The question here is at which pressure the mean nearest-neighbour distance of Sc (hcp) reaches 3.141 Å, within 0.004 Å. We answer it with PBEsol calculations in the unnamed code. The available settings are 0, 1.5, 3 and 4.5 GPa, and no others can be run.

The first run, at 0 GPa, gives 3.169 Å. The value so far is too high. Since pressure usually brings the atoms closer together, the next setting to try is 3 GPa, and it gives 3.117 Å. A linear estimate from the last two runs gives about 1.6 GPa. The nearest setting we can use is 1.5 GPa, and it gives 3.142 Å. That lands within the tolerance, so we are done after three runs.